The target is a uniaxial stress of -1.94 GPa for Ti3NbSi2Ge2 (Pmmm), within 0.20 GPa, and the setting to be found is the strain along [001] under uniaxial stress. All runs use PBE in Quantum ESPRESSO. The available settings are limited to -1.5, -0.75, +0.75 and +1.5 %, and no runs are possible between or beyond them.

We start at +1.5 %, which gives 1.84 GPa. The value so far is too high. Since more stretching needs more tensile stress, the next run moves to -0.75 %, which gives -0.98 GPa. From the last two runs, a linear estimate places the target near -1.52 %. The run at -1.5 %, the nearest available setting, gives -1.92 GPa. The value falls within the tolerance of the target, which completes the search in three runs.

A complete record of the runs, kept in the order in which they were made, is given below.

```json
[
  {"strain (%)": 1.5, "uniaxial stress (GPa)": 1.84},
  {"strain (%)": -0.75, "uniaxial stress (GPa)": -0.98},
  {"strain (%)": -1.5, "uniaxial stress (GPa)": -1.92}
]
```